# Target uniaxial stress of Cs2SeBr6 (Fm-3m) and the strain along [111] under uniaxial stress that yields it

This section determines the strain along [111] under uniaxial stress that gives Cs2SeBr6 (Fm-3m) a uniaxial stress of -0.26 GPa, within 0.05 GPa, from PBEsol calculations in VASP. The available settings are limited to -2.4, -1.2, +1.2 and +2.4 %.

Our starting point is +2.4 %, with a result of 0.43 GPa.

We know that more stretching needs more tensile stress. As the present value is too high, the search continues with -1.2 % and obtains -0.25 GPa.

The result meets the target of -0.26 GPa within the tolerance, so the search stops after two runs.